### The biaxial strain in the (0001) plane that gives CdSnO3 (R32) a chosen in-plane stress

This entry finds the biaxial strain in the (0001) plane at which the in-plane stress of CdSnO3 (R32) reaches -8.79 GPa, within 0.90 GPa. Calculations with PBEsol in the unnamed plane-wave code supply each value. Only the settings -3, -1.5, +1.5 and +3 % are available for this search.

The search begins at +3 %, which yields 8.30 GPa. The current value is too high. It is known that more stretching needs more tensile stress. This points the search to -1.5 %, and the run there gives -4.45 GPa. A straight line through the last two runs reaches the target at about -3.0 %. The nearest available setting is -3 %, and it gives -9.01 GPa. This meets the target of -8.79 GPa within the tolerance, so no further run follows.